The aim is to establish, by PET-OMAD-S calculations in UPET 0.3.1, the biaxial strain in the (0001) plane at which the strain normal to the plane of Al5Co2 (P6_3/mmc) equals −1.2 % to within 0.2 %. For this study, calculations are possible at -3, -1.5, +1.5 and +3 % and at no other setting.

The first run, at −3 %, gives 2.1 %. Because a crystal that is stretched in a plane usually gets thinner across it, a value that is too high points towards +1.5 %. That setting is run next and yields −0.9 %. Still short of the target, though moving towards it. At +3 %, further on, the result is −1.8 %. No setting meets the tolerance. The target of −1.2 % lies between the results for +1.5 % and +3 %, which are neighbouring settings, but neither is close enough. The nearer is +1.5 %, at −0.9 %. A straight line between the two results reaches the target at about +2.0 %.